To find which of 10 crystals of space group Cmmm that contain molybdenum reaches a linear thermal expansion coefficient at 300 K of 5.11 ×10⁻⁶/K (within 0.10 ×10⁻⁶/K), I ran PBEsol in VASP on one candidate after another.

I collected the shear modulus of the candidates from earlier calculations in this table:

```
candidate  shear modulus (GPa)
NbWMo2                   117.3
TaMo                      86.2
TaMo3                    114.5
WMo                      139.3
TiMo                      45.9
TiNbMo2                   68.9
TaNbMo2                   81.3
NbMo3                    109.6
AlMo                      84.7
VMo                       83.3
```

Earlier results for crystals of space group Cmmm that contain molybdenum suggest that the linear thermal expansion coefficient at 300 K is mostly smaller when the shear modulus is higher. That guided my choice. I started with NbWMo2, which gives 4.89 ×10⁻⁶/K. To bring the value up, TaMo3 is chosen for its lower shear modulus (114.5 GPa). Result: 5.05 ×10⁻⁶/K. So this crystal is the answer, after two runs.